Which of 11 crystals of space group P4/mmm that contain carbon has a maximum atomic spin moment of 2.06 μB, within 0.08 μB? We calculate the maximum atomic spin moment one candidate at a time with PBEsol in the unnamed plane-wave code.

Earlier calculations give the volume per atom for every candidate, as the following table shows.

| candidate | volume per atom (Å³) |
|---|---|
| Mn4Co4CO | 10.48 |
| NbCrC2 | 9.94 |
| Ni8AsC | 12.45 |
| TaCrC2 | 9.99 |
| LiTiCo6C2 | 10.06 |
| Mn6AlAuC2 | 11.11 |
| Al2Co6C | 10.35 |
| Mn6AlNiC2 | 10.54 |
| Gd4BiSbC4 | 19.81 |
| Al2Fe6C | 10.75 |
| TiCo6AgC2 | 10.37 |

Earlier results for crystals of space group P4/mmm that contain carbon show that those with a larger volume per atom mostly have a larger maximum atomic spin moment. We use this to guide the choice.

Our first calculation, for Mn6AlAuC2, yields 2.61 μB. Since the value is too high, we try LiTiCo6C2, which has a smaller volume per atom (10.06 Å³). It gives 0.42 μB. Fitting a straight line to the last two results gives about 10.85 Å³ for the volume per atom. The closest candidate left is Al2Fe6C (10.75 Å³), which yields 2.21 μB. From the last two points, a straight line gave about 10.69 Å³ for the volume per atom at the target. Mn6AlNiC2, with 10.54 Å³, was nearest among those left and gave 2.05 μB. The search therefore ends with this crystal as the one we are looking for.